Search over 9 crystals of space group R-3 for a band gap of 5.78 eV, within 0.20 eV. Method: PBE+D3(BJ). Program: CP2K 2026.2. One candidate per run. Before these calculations, all structures had been relaxed with PBE.

The mean atomic mass of each candidate is already known:

```
candidate   mean atomic mass (u)
Ba2MgB6O12                  26.5
AlGaO3                      28.9
MgSiO3                      20.1
KSbO3                       41.8
ZnSnO3                      46.4
Al2O3                       20.4
ZnGeO3                      37.2
NaSbO3                      38.5
GaInO3                      46.5
```

For crystals of space group R-3, earlier results indicate that the band gap is mostly smaller where the mean atomic mass is higher. The search uses this to decide which candidate to try. The first candidate is Ba2MgB6O12. Its band gap is 5.22 eV. Below the target. A lower mean atomic mass is needed, so Al2O3 comes next, with 20.4 u. Its result is 5.67 eV. This is the one that was looked for, with the target of 5.78 eV met.